This entry tracks a search for the share of Ti replaced by Zr that brings the density of TiSiGe (F222) to 5.59 g/cm³, within 0.03 g/cm³, using PET-OMat-S calculations in UPET. Calculations are available only at the following settings: 0, 25, 50, 75 and 100 %.

A first calculation at 0 % yields 5.42 g/cm³. The first run sat at one end of the available settings and its value came out too low. That leaves only the settings on one side, so the next run uses 50 %, which gives 5.72 g/cm³. From the last two runs, a linear estimate places the target at about 28 %. At 25 %, the closest available setting, the result is 5.58 g/cm³. The search is finished: the result lies within the tolerance, reached in three runs.